## A crystal with a given density among crystals of four elements

This section looks for a density of 14.85 g/cm³ among 15 crystals of four elements, with a tolerance of 0.30 g/cm³. Calculations use SevenNet-0 in SevenNet and are done one by one. For each candidate, the mean atomic mass is known in advance. The values are:

| candidate | structure | mean atomic mass (u) |
|---|---|---|
| Ta2W2CN3 | Imm2 | 98 |
| Sc4AlInN6 | C2/m | 34 |
| Na2CuSbO4 | P-6m2 | 37 |
| HfRuSn2O6 | C2/m | 61 |
| ScNbPb2O6 | Amm2 | 65 |
| ScAl2InO6 | P-3m1 | 31 |
| MnFe2Pd5Pt2 | P4mm | 109 |
| La2VAlO6 | P4/mmm | 45 |
| Nb2SbO7F | Amm2 | 40 |
| MnFeNiPd | P4mm | 69 |
| AlGa3InN5 | Imm2 | 42 |
| CaZn2CdO4 | Pm | 43 |
| VMn3In2B4 | Cm | 49 |
| Cd3HgSe2S2 | P3m1 | 95 |
| Li2PdPbO4 | I-4m2 | 49 |

Earlier data on crystals of four elements show a trend. A higher mean atomic mass mostly comes with a higher density.

The first candidate is ScAl2InO6. Its density comes out at 4.70 g/cm³.

The result falls short of the target. We move to Ta2W2CN3, with a higher mean atomic mass of 98 u, and get 15.03 g/cm³.

That is within the tolerance, so this crystal is the one sought. The search took two runs.